Which of 9 crystals that contain silicon has a minimum direct gap of 9.088 eV, within 0.100 eV? We calculate the minimum direct gap for one candidate at a time with TASK in VASP 6.6.1. All structures used here had first been relaxed with r2SCAN. The mean atomic mass of each candidate is already known and is listed below.

```
candidate     structure  mean atomic mass (u)
MgSiSbAs     I2_12_12_1                  62.3
SiO2             P3_221                  20.0
SiSe2            P3_221                  62.0
ZnSiP2            I-42d                  38.9
SiS2             P3_221                  30.7
CuSiAsS             R3m                  49.7
BSi2As            I-42d                  35.5
BaSrSi     half-Heusler                  84.3
ZrTiSi2O8          Immm                  26.9
```

To choose the next candidate, we rely on a trend seen in earlier results for crystals that contain silicon: a higher mean atomic mass mostly comes with a smaller minimum direct gap.

ZrTiSi2O8 goes first, with a minimum direct gap of 2.267 eV. To bring the result up, we choose SiO2, whose mean atomic mass is lower at 20.0 u. The calculation gives 9.095 eV. This crystal meets the target of 9.088 eV within the tolerance, which ends the search after two runs.